The biaxial strain in its plane at which CuF2 (single layer) reaches a chosen band gap

Using PBEsol+U as run in VASP 6.6.1, calculations are performed for CuF2 (single layer) at several values of the biaxial strain in its plane until its band gap lies within 0.009 eV of 2.849 eV. All structures entering these calculations had previously been relaxed with r2SCAN. Only the settings -1.2, 0, +1.2 and +2.4 % are available for the runs.

The first calculation, at 0 %, gives 2.917 eV. The result so far is too high, but with only one point the direction of change is not yet known. A second run at -1.2 % gives 2.971 eV. A straight line through the last two results reaches the target at about +1.5 %. The nearest available setting is +1.2 %, which gives 2.852 eV. This is close enough to the target to end the search, which took three runs in total.